I look for the biaxial strain in the (0001) plane at which the strain normal to the plane of Si3Ge (R3m) comes to −0.82 %, within 0.08 %, using LDA in CP2K. My calculations cover -2, -1, +1 and +2 % and nothing else.

The run at −1 % comes first and gives 0.42 %. So far the result is too high, and a crystal that is stretched in a plane usually gets thinner across it. I therefore tried +2 % next and got −0.77 %. It meets the target of −0.82 % within the tolerance, so I made no further runs.